The search seeks, among 15 zinc-doped crystals, one with a change in volume per atom of 1.0 % to within 0.1 %, calculating each candidate in turn with SevenNet-0 in SevenNet. From earlier calculations, the candidates have the following distances to the site's neighbours.

```
candidate,crystal structure,defect,mean distance to neighbours (Å)
WSiGe,I4mm,"Zn-doped, cell of 27 atoms",2.69
PtSi,Pnma,"Zn-doped, cell of 32 atoms",2.73
LiF,I4/mmm,"Zn-doped, +0.5% biaxial strain in the (001) plane, cell of 32 atoms",2.07
Fe4CoNi2Pt,P4/mmm,"Zn-doped, cell of 32 atoms",2.65
Ta2NbAl12W,Pmmm,"Zn-doped, cell of 32 atoms",2.83
Al4C3,R-3m,"Zn-doped, cell of 28 atoms",2.12
BP,wurtzite,"Zn-doped, cell of 72 atoms",2.27
LaAl3Au,I4mm,"Zn-doped, cell of 25 atoms",2.66
AlAgO2,R-3m,"Zn-doped, cell of 28 atoms",2.09
InTe,rock salt,"Zn-doped, cell of 32 atoms",2.94
MnGaCo2,Heusler,"Zn-doped, cell of 32 atoms",2.49
Pt4Si3Ge,Pm,"Zn-doped, cell of 32 atoms",2.69
AlPd,P2_13,"Zn-doped, cell of 32 atoms",2.67
GaInSb2,P-4m2,"Zn-doped, cell of 32 atoms",2.69
PdPb2,I4/mcm,"Zn-doped, cell of 24 atoms",3.02
```

The choice is guided by earlier results for zinc-doped crystals, in which the change in volume per atom is mostly smaller where the distance to the site's neighbours is larger. Zn-doped GaInSb2 is taken first and gives -0.6 %. Too low, so the search turns to a smaller distance to the site's neighbours, choosing Zn-doped Al4C3 (2.12 Å), which gives 1.0 %. This meets the target of 1.0 % within the tolerance, so the crystal is the one looked for.